### Determination of the strain along [100] under uniaxial stress that yields a target volume per atom in W3MoSi8 (C2/m)

We determine the strain along [100] under uniaxial stress at which the volume per atom of W3MoSi8 (C2/m) reaches 13.29 Å³ to within 0.01 Å³, using PBEsol calculations performed with VASP 6.6.1. Calculations could be carried out only at -2.25, -1.5, -0.75 and 0 %.

The search starts at 0 % and returns 13.36 Å³. The current value is too high. As stretching a crystal usually gives it more volume, the appropriate next setting is -1.5 %, for which the calculation returned 13.23 Å³. The straight line through the preceding two runs meets the target at roughly -0.81 %. At the nearest available setting, -0.75 %, the result is 13.29 Å³. With this result inside the tolerance, the search is complete after three runs in total.